This exercise looks for a density of 5.57 g/cm³, within 0.20 g/cm³, among 9 crystals of three elements. Candidates are run one after the other with LDA in ABINIT 10.8.3.

For guidance we use the mean atomic mass, which is known for all candidates:

<table>
<tr><th>candidate</th><th>structure</th><th>mean atomic mass (u)</th></tr>
<tr><td>HfNbC2</td><td>P4/mmm</td><td>73.9</td></tr>
<tr><td>Hf3SiO8</td><td>Immm</td><td>57.6</td></tr>
<tr><td>AlGaO3</td><td>R3c</td><td>28.9</td></tr>
<tr><td>KCdBi</td><td>P4/nmm</td><td>120.2</td></tr>
<tr><td>GeSnO4</td><td>F-43m</td><td>42.6</td></tr>
<tr><td>Al3BN4</td><td>P3m1</td><td>18.5</td></tr>
<tr><td>Sc3PbB</td><td>Pm-3m</td><td>70.6</td></tr>
<tr><td>BPO4</td><td>I-4</td><td>17.6</td></tr>
<tr><td>LiMgN</td><td>half-Heusler</td><td>15.1</td></tr>
</table>

Earlier results for crystals of three elements suggest a rule. Those with a higher mean atomic mass mostly show a higher density, and this steers the choice.

Starting with Sc3PbB, we get 6.11 g/cm³.

The value is too high. Hf3SiO8, with a lower mean atomic mass of 57.6 u, comes next and gives 8.86 g/cm³.

Hf3SiO8 does not follow the rule of thumb: its result lies further from the target. Other factors besides the mean atomic mass matter, so we continue. Since the value is above the target, the next choice is Al3BN4, whose mean atomic mass is lower at 18.5 u. The result is 3.37 g/cm³.

A straight line through the last two results puts the target at a mean atomic mass of about 34.2 u. Of those left, AlGaO3 comes nearest (28.9 u), and it gives 5.47 g/cm³.

The search ends with this crystal, which meets the target after four runs.